Finding the strain along [001] under uniaxial stress that gives BaCaTi2O6 (P4/mmm) the wanted transverse strain

At what strain along [001] under uniaxial stress does the transverse strain of BaCaTi2O6 (P4/mmm) come to 0.28 %, within 0.05 %? This is settled by calculations with the unnamed plane-wave code using PBE. In practice this question can only be addressed at -2, -1, +1 and +2 %, since these are the only settings at which runs are possible.

A calculation at -2 % provides the starting value of 0.51 %.

The result so far was too high, and since a crystal that is stretched in one direction usually shrinks across it, the next run used -1 %, which gave 0.25 %.

As this result falls within the tolerance around the target of 0.28 %, the search stopped at this point.

Exactly 0.28 % would, by interpolation between the runs, be attained near -1.12 %.